The question was which of 11 crystals that contain silver had a volume per atom of 26.2 Å³, within 0.6 Å³. We calculated the volume per atom one candidate at a time, with WC in SIESTA 5.4.2.

This was the mean atomic mass we already knew for each candidate:

| candidate | mean atomic mass (u) |
|---|---|
| AgBr (rock salt) | 93.9 |
| LiAl3Ag2Te6 (P31m) | 89.1 |
| NiCuAgSn (F-43m) | 87.2 |
| AgCl (wurtzite) | 71.7 |
| GaAgO2 (R-3m) | 52.4 |
| CoCu5Ag2 (P3m1) | 74.1 |
| RbAgI2 (P-3m1) | 111.8 |
| AlGa3Ag4O8 (R-3m) | 49.7 |
| AgBiS2 (R-3m) | 95.2 |
| Li2InAg (F-43m) | 59.1 |
| Sc2AgAsSe2 (I-4m2) | 71.8 |

Among crystals that contain silver, earlier results showed a higher mean atomic mass mostly going with a larger volume per atom, and that guided which candidate we picked.

1. The first candidate was Sc2AgAsSe2, and its volume per atom came out as 27.1 Å³.
2. It was too high, so we went for a crystal with a lower mean atomic mass. That was AgCl, at 71.7 u, and it came out at 26.2 Å³.

So this was the crystal we had been looking for.